For CdSiAs2 (I-42d), an effective hole mass of 0.101 mₑ is wanted, within 0.004 mₑ. The share of As replaced by Sb that gives it is found from GLLB-SC calculations in GPAW 26.7.0. A separate method, HSE06, was used earlier to relax the structures. Runs are possible only at 0, 25, 50, 75 and 100 %.

The search is started at 25 %. The result is 0.127 mₑ. This is too high. From one run, the direction is not known. So a second run is made at 0 %. It gives 0.162 mₑ. The last two runs are joined by a straight line. It meets the target at about 44 %. At 50 %, the nearest setting, 0.102 mₑ is found. The tolerance is met, so no further runs are needed.